A computational search of crystals that contain chlorine for a specified band gap

This search targets a band gap of 1.89 eV, within 0.20 eV, among 11 crystals that contain chlorine. Each candidate is calculated separately with G0W0@PBE in ABINIT. Prior relaxation of the structures used PBE+D3(BJ).

The table lists each candidate with its known mean atomic mass.

| candidate | mean atomic mass (u) |
|---|---|
| MgCl2 (fluorite) | 32 |
| BiClO (P4/nmm) | 87 |
| InAuCl4 (C2/m) | 76 |
| MgCl2 (Cmcm) | 32 |
| Li2CuBr2Cl (P3m1) | 45 |
| MgZnCl4 (P2/m) | 39 |
| AuBiCl4 (Cmmm) | 91 |
| NaInCl4 (P3m1) | 47 |
| HgICl (P-4m2) | 121 |
| Na2CuBr2Cl (P3m1) | 51 |
| InCuCl4 (P2/m) | 53 |

The choice of the next candidate follows a trend seen in earlier results for crystals that contain chlorine: a higher mean atomic mass mostly accompanies a smaller band gap. Starting with MgCl2 (fluorite), we obtain a band gap of 5.55 eV. The value is too high. Next comes BiClO, with a higher mean atomic mass of 87 u, giving 3.60 eV. To lower the result, the search moves to a higher mean atomic mass with HgICl (121 u), which gives 1.51 eV. The result falls short of the target. We turn to AuBiCl4, whose mean atomic mass is lower at 91 u, and obtain 1.80 eV. No further candidates need to be examined, since this crystal meets the tolerance.